This section searches for the pressure at which Sc2BeP2S (P-6m2) has a band gap of 0.17 eV, within 0.02 eV. The runs use PBEsol in ABINIT. Before these calculations, the crystal structures had been relaxed with r2SCAN. No values are stored for settings other than 0, 1.5, 3 and 6 GPa.

Starting at 0 GPa gives a value of 0.35 eV. With the first run at an extreme setting and a result above the target, there is no room to go further out. The search continues with 3 GPa and obtains 0.17 eV. With the target of 0.17 eV met within the tolerance, the search ends.